A search among crystals of space group C2/m for a given formation energy

Among 12 crystals of space group C2/m, one with a formation energy of -2.741 eV/atom, within 0.090 eV/atom, is sought. Candidates are calculated one at a time with r2SCAN in VASP.

Earlier calculations supply the volume per atom of the candidates, which the table below collects.

| candidate | volume per atom (Å³) |
|---|---|
| CaZrAl8 | 19.39 |
| W2Mo3 | 15.80 |
| SiGe3 | 22.06 |
| W7Mo | 15.71 |
| Cd4PbSe5 | 24.18 |
| TlCu7O4 | 14.52 |
| Hf3Nb3C2N4 | 11.35 |
| Mg5ZnO6 | 9.32 |
| Sc5GaN6 | 11.16 |
| Mg2GeSn2O8 | 12.41 |
| Ta2S5 | 30.00 |
| SnPb3Se4 | 28.94 |

Earlier results for crystals of space group C2/m show that those with a larger volume per atom mostly have a higher formation energy. The choice of candidate follows this rule.

The first candidate is SnPb3Se4, with a formation energy of -0.611 eV/atom. Too high. Moving to a smaller volume per atom, the next candidate is Mg2GeSn2O8 (12.41 Å³), which gives -2.140 eV/atom. Since the result is too high, Mg5ZnO6 is taken next, with its smaller volume per atom of 9.32 Å³. It gives -2.795 eV/atom. This crystal is therefore the one sought, found after three runs.